The search covers 10 crystals that contain tungsten. The goal is a bulk modulus of 174 GPa within 8 GPa, calculated for each candidate in turn with vdW-DF-C09 in SIESTA. The table below lists the formation energy of each candidate, taken from earlier calculations.

| candidate | structure | formation energy (eV/atom) |
|---|---|---|
| ZrHfW2Mo2 | Imm2 | -0.13 |
| WMo | CsCl type | -0.02 |
| WO3 | P4/nmm | -2.32 |
| WO3 | Cmcm | -2.32 |
| WO3 | P6/mmm | -2.29 |
| RuW | WC type | 0.09 |
| WO3 | ReO3 type | -2.30 |
| W2S5O | I4/mmm | -0.49 |
| WMo3S8 | Pmm2 | -1.25 |
| RhW | WC type | -0.08 |

For crystals that contain tungsten, previous calculations show that formation energy and bulk modulus mostly rise together. A higher formation energy thus points to a higher bulk modulus, and we choose accordingly.

First you compute WO3 (P6/mmm) and get 184 GPa.

The result lies above the target. You move to a lower formation energy and pick WO3 (Cmcm) (-2.32 eV/atom), which yields 179 GPa.

The value is close enough to 174 GPa, so this crystal is the answer.